Among 12 crystals of space group P-6m2, we seek one with a minimum direct gap of 4.34 eV, allowing a deviation of 0.20 eV. Each candidate is calculated separately with PBEsol, using GPAW. The geometries come from an earlier relaxation with r2SCAN and were kept as they were for the present calculations.

Before any calculation of the target property, the mean atomic mass of every candidate was already available, as listed below.

| candidate | mean atomic mass (u) |
|---|---|
| KCaCO3F | 22.6 |
| Ca3SeS2 | 43.9 |
| SiGe | 50.4 |
| HfSiO4 | 45.1 |
| Ba2Li2CS | 55.4 |
| La2AlBiO6 | 61.0 |
| SiGeO4 | 27.5 |
| SiC | 20.0 |
| SiCO4 | 17.3 |
| Ba2Na2CS | 60.8 |
| Mg4Se3S | 45.8 |
| SnSiO4 | 35.1 |

In earlier results for crystals of space group P-6m2, a smaller minimum direct gap mostly appears together with a higher mean atomic mass, and the search used this relation to decide which candidates to calculate.

For Ca3SeS2, the first crystal tried, the result is 2.53 eV.

Since the value lies below the target, the search moves to a lower mean atomic mass and takes SiGeO4 (27.5 u), which yields 4.29 eV.

This crystal is the one that was looked for, and the search stopped here.